## Pressure required for a given lattice parameter c in GaInSb2 (R3m)

At which pressure does the lattice parameter c of GaInSb2 (R3m) reach 22.033 Å, within 0.020 Å? This is determined by calculations with r2SCAN in the unnamed plane-wave code. Calculations can be carried out at 0, 1, 2 and 4 GPa and at no other settings.

At 1 GPa, 21.913 Å is obtained. Because pressure usually shortens the lattice parameters, and the value obtained so far is too low, the search was moved to 0 GPa. This run gave 22.046 Å. This falls within the tolerance, so no further settings were tried. Interpolation between the runs puts the exact value of 22.033 Å at about 0.10 GPa.